# Formation energy across crystals of space group Pm: looking for a match

I want to find which of 11 crystals of space group Pm has a formation energy of -1.4006 eV/atom, within 0.0500 eV/atom. I calculate the formation energy for one candidate at a time with PBEsol in Quantum ESPRESSO 7.5.

Candidates with their mean atomic mass, known in advance:

| candidate | mean atomic mass (u) |
|---|---|
| Cd4Te2SeS | 102 |
| NaAuH2O2 | 42 |
| ZrTi2PdSi4 | 51 |
| ZnCd3S4 | 66 |
| Ag3AuHg4Te4I4 | 146 |
| Sc3BN4 | 25 |
| YAlN2 | 36 |
| AlGaIn4N6 | 53 |
| Pt2Ir2Si3Ge | 116 |
| NiCu3Ag2Sn2 | 88 |
| AlGa4In3N8 | 48 |

Previous results for crystals of space group Pm link a higher mean atomic mass with a higher formation energy in most cases, and I choose the next candidate with that in mind. First run: Ag3AuHg4Te4I4, with a formation energy of -0.2050 eV/atom. Above target. Next candidate: NaAuH2O2, mean atomic mass 42 u, which is lower. It gives -0.6858 eV/atom. The result is above the target, so I picked Sc3BN4, with a lower mean atomic mass of 25 u. Result: -1.3951 eV/atom. Good enough: this crystal meets the target, and it took three runs.